The task is to determine at which pressure the band gap of Sc2SeO2 (I4/mmm) comes to 1.975 eV within 0.005 eV. Each run is an HSEsol calculation in VASP. The calculations were done on structures relaxed beforehand with a separate method, PBEsol. We are restricted to the settings 0, 3, 6 and 9 GPa, and no other runs can be performed.

The first run, at 0 GPa, gives 1.905 eV.

With the first setting taken from one end of the range, the value it gives is too low, and so the search can only continue in one direction. Moving on to 6 GPa, we obtain 1.972 eV.

Since this is close enough to the target of 1.975 eV, no further runs are needed.